Finding a crystal with a target Fermi velocity among crystals of space group P4mm that contain copper

Using VASP with PBE, we calculate the Fermi velocity of 10 crystals of space group P4mm that contain copper one by one until one comes to 3.2 ×10⁵ m/s, within 0.1 ×10⁵ m/s.

The table lists the volume per atom for each candidate, taken from earlier calculations.

| candidate | volume per atom (Å³) |
|---|---|
| TiAlCu2 | 13.963 |
| CrAlInCu | 15.573 |
| TaAlCu2 | 14.261 |
| TiTaCuRu | 15.062 |
| LiTiNiCu | 13.595 |
| CuBiO2 | 15.083 |
| TiCoCuRu | 13.091 |
| TiCoNiCu | 12.232 |
| TiGaNiCu | 13.767 |
| MnZnAlCu | 13.246 |

In earlier results for crystals of space group P4mm that contain copper, the volume per atom and the Fermi velocity mostly rose together, with a larger volume per atom matching a higher Fermi velocity. This informs which candidate comes next.

We begin with TiGaNiCu, which gives 3.5 ×10⁵ m/s. Since the value is above the target, we turn to LiTiNiCu, with a smaller volume per atom of 13.595 Å³. It returns 3.2 ×10⁵ m/s. LiTiNiCu meets the target with 3.2 ×10⁵ m/s, after two runs.